Tuning the band gap of ZnS (zinc blende) by biaxial strain in the (001) plane

At what biaxial strain in the (001) plane is the band gap of ZnS (zinc blende) equal to 3.312 eV, within 0.010 eV? We answer with G0W0@PBE runs in VASP. All crystal structures had first been relaxed with PBEsol. Runs are possible only at 0, +0.8, +1.6 and +2.4 %.

Run 1, at 0 %, gives 3.387 eV. Result of the first run: too high, at the end of the range. Hence the search continues on the one remaining side, with +1.6 %, which gives 3.242 eV. A straight line through the last two runs reaches the target at about +0.83 %. The nearest available setting is +0.8 %, which gives 3.313 eV. This is within the tolerance, and the search stops here, after three runs.